Search over pressure for a target volume per atom in NiSi2 (fluorite)

At which pressure does the volume per atom of NiSi2 (fluorite) come to 12.217 Å³, within 0.050 Å³? We answer this with PBEsol runs in VASP. We can run the calculations only at 0, 4, 8, 12 and 16 GPa.

The run at 0 GPa gives 13.051 Å³. We know that pressure lowers the volume per atom. With the value too high, the next setting is 4 GPa, and it returns 12.741 Å³. The linear estimate from the last two runs points to 10.8 GPa. We run at 12 GPa, the closest setting we have, and get 12.224 Å³. The value is close enough to 12.217 Å³, so the search closes after three runs.